### Which pressure gives the target density in SrTa2Bi2O9 (I4/mmm)

At which pressure does the density of SrTa2Bi2O9 (I4/mmm) reach 8.80 g/cm³, to within 0.02 g/cm³? Calculations with PET-OMat-S in UPET answer this. No setting other than 0, 2, 4 and 6 GPa can be run.

The search begins at 0 GPa, which gives 8.64 g/cm³. So far the result is too low. It is known that pressure raises the density. The search therefore moves to 2 GPa, which gives 8.79 g/cm³. This lies close enough to the target of 8.80 g/cm³, and the search stops after two runs.